## Which biaxial strain in the (001) plane gives Zr3HfO8 (Amm2) the wanted strain normal to the plane

We look for the biaxial strain in the (001) plane that brings the strain normal to the plane of Zr3HfO8 (Amm2) to 0.76 % (tolerance 0.10 %), calculating with PBEsol in VASP 6.6.1. Only the settings -3, -1.5, +1.5 and +3 % are available for runs.

Starting at +3 %, the result is -1.05 %. A crystal that is stretched in a plane usually gets thinner across it. With the value so far too low, the search continues at +1.5 %, which yields -0.58 %. A straight line through the two latest runs hits the target near -2.8 %, so the next run is at -3 %. It gives 1.55 %. From a linear estimate the target lies at about -1.3 %. Running at the nearest setting, -1.5 %, yields 0.70 %. This is within the tolerance, so the search ends.